Here the task is to find which biaxial strain in the (11-20) plane gives Zr3PtS8 (R-3m) an effective hole mass of 1.12 mₑ, within 0.02 mₑ, and GFN1-xTB calculations in tblite do the work. Before any of this, the structures had been relaxed with a different method, PBE. Now, runs can be done at -3, -2, -1 and 0 %, but not at any other setting.

We start at -3 %, which gives 1.01 mₑ. An extreme setting was tried first, and its value is too low. The search therefore moves to the remaining side, starting with -1 %, which yields 1.18 mₑ.

Drawing a straight line through the last two points puts the target near -1.7 %, so we go to -2 %, the closest available setting, and get 1.09 mₑ. Here the search ends without a setting that works. The target of 1.12 mₑ lies between the results for -2 % and -1 %, which are neighbours among the available settings, but neither result is within the tolerance. The closer of the two is -2 %, with 1.09 mₑ, and a straight line between the two results would reach the target at about -1.7 %.

Below, the runs we just went through are gathered into a single table, kept in the order they were done.

\begin{tabular}{lr}
\hline
strain (\%) & hole mass (mₑ) \\
\hline
-3 & 1.01 \\
-1 & 1.18 \\
-2 & 1.09 \\
\hline
\end{tabular}